This search looks for the biaxial strain in the (0001) plane that brings the density of MgZn2CdO4 (R3m) to 5.021 g/cm³ within 0.009 g/cm³. All runs use SevenNet-0 in SevenNet 0.13.0. The available settings are -1.5, -0.75, 0, +0.75 and +1.5 %, and runs at settings in between are not possible.

A first run at -1.5 % comes out at 5.210 g/cm³. Our value at this stage is too high, and stretching a crystal usually lowers its density. The next setting is therefore 0 %, with a result of 5.115 g/cm³. From the last two runs, a straight line puts the target at about +1.48 %. Closest to that is +1.5 %, with a result of 5.025 g/cm³. With this result inside the tolerance, no further runs are needed.

Below, the runs described in this report are given in the order in which they were performed.

```
strain (%),density (g/cm³)
-1.5,5.210
0,5.115
1.5,5.025
```